The aim is to find the biaxial strain in the (0001) plane that gives AlInAsP (P3m1) a volume per atom of 24.08 Å³, to within 0.03 Å³. We run calculations with GFN1-xTB in tblite to find it. Only the following settings are possible for the runs: -1, -0.5, 0, +0.5 and +1 %.

We start at -0.5 %. The result is 23.58 Å³. The value so far is too low. We know that stretching a crystal usually gives it more volume. So the next run used +0.5 %. It gave 23.91 Å³.

A straight line through the last two runs reaches the target at about +1.02 %. The nearest setting we can use is +1 %. It gives 24.08 Å³. This is within the tolerance, and the search is finished.

Every run from the steps above appears in the table below, with the first run at the top.

| strain (%) | volume per atom (Å³) |
|---|---|
| -0.5 | 23.58 |
| 0.5 | 23.91 |
| 1 | 24.08 |